FeCo (Cmmm): vary thickness of a film with (010) faces until the net spin moment per atom is 2.220 μB (tolerance 0.005 μB). Calculated with PBEsol using Quantum ESPRESSO 7.5. Runs are available only at 4, 8, 11.9 and 15.9 Å.

The first calculation, at 8 Å, gives 2.261 μB.

Value too high. Probe at 11.9 Å to find the direction: 2.223 μB.

This is within the tolerance around the target of 2.220 μB, so the search ends here after two runs.